## Determination of the biaxial strain in the (0001) plane that yields a target density in Ti2O (CdI2 type)

At which biaxial strain in the (0001) plane does the density of Ti2O (CdI2 type) attain 5.263 g/cm³, within a tolerance of 0.007 g/cm³? This question is addressed by LDA calculations in CP2K 2026.2. The available runs are restricted to settings of 0, +0.5, +1 and +1.5 %.

We begin at 0 %, which gives 5.348 g/cm³.
The value obtained so far is too high. Since stretching a crystal usually lowers its density, the next run used +1 %, which gave 5.281 g/cm³.
A linear estimate from the last two runs gives about +1.27 %. The nearest setting that can be used is +1.5 %, yielding 5.248 g/cm³.
The search concludes without a suitable setting. Between the neighbouring settings +1 % and +1.5 % the result passes through the target of 5.263 g/cm³, yet neither value is within the tolerance. Of the two, +1.5 % comes closest, with 5.248 g/cm³, and a linear estimate places the target at roughly +1.27 %.